Which of the crystals that contain scandium has the wanted effective hole mass

Goal: among 10 crystals that contain scandium, find one whose effective hole mass is 0.724 mₑ within 0.020 mₑ. Method: r2SCAN calculations in VASP, one candidate after another.

Before choosing, we collect what is already known. Earlier calculations provide the band gap for each candidate:

| candidate | structure | band gap (eV) |
|---|---|---|
| Sc2AgAsSe2 | I-4m2 | 1.3 |
| ScAuTe2 | R-3m | 0.5 |
| LaScO3 | cubic perovskite | 3.3 |
| Y2ScInN4 | P2/m | 1.2 |
| ScAlIn2N4 | C2/m | 2.0 |
| Sc6AlGa2InN10 | Amm2 | 0.7 |
| LaScAl2O6 | Fm-3m | 2.1 |
| La2ScAl3O9 | Cmmm | 2.6 |
| ScAlB2N4 | P3m1 | 2.3 |
| LuScO3 | R3m | 3.4 |

For crystals that contain scandium, earlier results give a useful rule: when the band gap is larger, the effective hole mass is mostly larger too. The choice below follows this rule.

Starting with LaScO3, we obtain 0.746 mₑ. Too high. Following the rule of thumb, we pick ScAlB2N4, with a smaller band gap of 2.3 eV. The result is 0.812 mₑ. Here the rule of thumb fails. The result for ScAlB2N4 moved away from the target, so the band gap is not the whole story. We keep searching. To lower the result, we choose a smaller band gap. The candidate ScAlIn2N4 (2.0 eV) gives 0.488 mₑ. Linear estimate from the last two results: band gap about 2.2 eV. The nearest remaining candidate, LaScAl2O6 at 2.1 eV, gives 0.735 mₑ. The result lies within the tolerance around the target, which makes this crystal the answer to the search.